### Finding the biaxial strain in the (001) plane that gives Ga2O3 (C2/m) a set band gap

The task was to find the biaxial strain in the (001) plane that brought the band gap of Ga2O3 (C2/m) to 3.203 eV, within 0.010 eV. Calculations were done with r2SCAN in the unnamed plane-wave code. Runs were possible only at -3, -2, -1 and 0 %.

Starting at 0 %, we obtained 3.023 eV. Because the first run, at an extreme setting, already gave a value that was too low, the search could only move in one direction. -2 % came next and gave 3.206 eV. This met the target of 3.203 eV within the tolerance after two runs in total. By interpolation, the setting for exactly 3.203 eV was about -1.97 %.